# Matching a wanted band gap within crystals of space group Fm-3m

Which of 12 crystals of space group Fm-3m has a band gap of 1.740 eV, within 0.200 eV? The band gap is calculated with mBJ in VASP, one candidate at a time. The crystal structures had been relaxed with PBE before these calculations. Each candidate is listed below with its known mean atomic mass.

```
candidate  mean atomic mass (u)
TaPb2BiO6                    90
Ba2YNbO6                     55
ScPb2BiO6                    76
Ba2TiSnO6                    54
Sr2ZrTiO6                    41
Cs2NaGaF6                    47
Sr2HfTiO6                    50
SbF3                         45
KNaZn2F6                     31
Cs2GaTlF6                    65
Rb2SnI6                     117
Ba2HfTiO6                    60
```

For crystals of space group Fm-3m, a higher mean atomic mass mostly goes with a smaller band gap. The search uses this trend to pick candidates.

The search begins with Sr2HfTiO6, which gives a band gap of 3.558 eV.

This is too high. So a crystal with a higher mean atomic mass is next: Cs2GaTlF6, with a mean atomic mass of 65 u. It gives 6.218 eV.

The result for Cs2GaTlF6 moved away from the target. This goes against the rule of thumb. So the mean atomic mass is not all that counts. The search goes on. Since the result is too high, Rb2SnI6 comes next. Its mean atomic mass of 117 u is higher. The calculation gives 0.810 eV.

This lies below the target. We therefore try TaPb2BiO6, whose mean atomic mass is lower, at 90 u. Its result is 1.693 eV.

This meets the target of 1.740 eV, so the search ends here.